# The minimum direct gap of crystals that contain arsenic and the search for a target value

Sought: a crystal among 11 crystals that contain arsenic with a minimum direct gap of 3.44 eV, to within 0.08 eV. Calculations use mBJ in VASP, one candidate after another. The structures used here had earlier been relaxed with PBE.

The mean atomic mass of each candidate is already known:

```
candidate     structure  mean atomic mass (u)
GaInAs2           P-4m2                 83.60
Ga4SbAs3           Amm2                 78.18
Al4SbAs2P         P-42m                 51.31
AlGaInAs3            Cm                 72.72
Al4As3P            Amm2                 45.46
AlAs        zinc blende                 50.95
KCa4AsO3          P-6m2                 35.81
B4SbAsP2            R3m                 37.73
AlInAs2           P-4m2                 72.91
AlInAs2             R3m                 72.91
AlIn2SbAs2         Imm2                 88.04
```

Earlier results for crystals that contain arsenic link mean atomic mass and minimum direct gap: where the mean atomic mass is higher, the minimum direct gap is mostly smaller. This rule guides the search. The search starts with AlIn2SbAs2, which gives 0.55 eV. That is too low, so a crystal with a lower mean atomic mass comes next: KCa4AsO3, with 35.81 u. It gives 3.42 eV. This crystal is the one that was looked for, so the search ends here.